Crystals that contain mercury: selection by band gap

Which of 16 crystals that contain mercury has a band gap of 1.717 eV, within 0.070 eV? Candidates are calculated one by one with PBE in GPAW 26.7.0. The crystal structures used here had been relaxed with r2SCAN.

Mean atomic mass, already available, per candidate:

| candidate | mean atomic mass (u) |
|---|---|
| Cd4HgTe5 (I-4) | 129 |
| Zn2CdHgTe2Se2 (Cmm2) | 107 |
| HgPt2Te3 (P-3m1) | 162 |
| Zn2Cd3HgTe6 (Cm) | 120 |
| Na2HgI4 (I-4) | 108 |
| MgHgSe2 (R3m) | 96 |
| Zn4HgTe5 (I-4) | 110 |
| Zn3Hg3Te5S (P3m1) | 122 |
| Hg5Te4Se (Imm2) | 159 |
| Hg6SeS5 (P3m1) | 120 |
| HgSe (zinc blende) | 140 |
| Zn2Cd3HgSe6 (Cm) | 95 |
| ZnHgSeS (P3m1) | 94 |
| TlHg3 (Cu3Au type) | 202 |
| Ga2HgS4 (I-4) | 67 |
| Ag2HgSiTe4 (I-42m) | 119 |

Guide for the selection: in earlier results for crystals that contain mercury, mean atomic masses and band gaps mostly move in opposite directions.

Run 1, Zn2Cd3HgTe6: 0.427 eV. The result is below target, so Ga2HgS4, with a lower mean atomic mass of 67 u, is next. It gives 1.694 eV. This crystal is the one the search was looking for.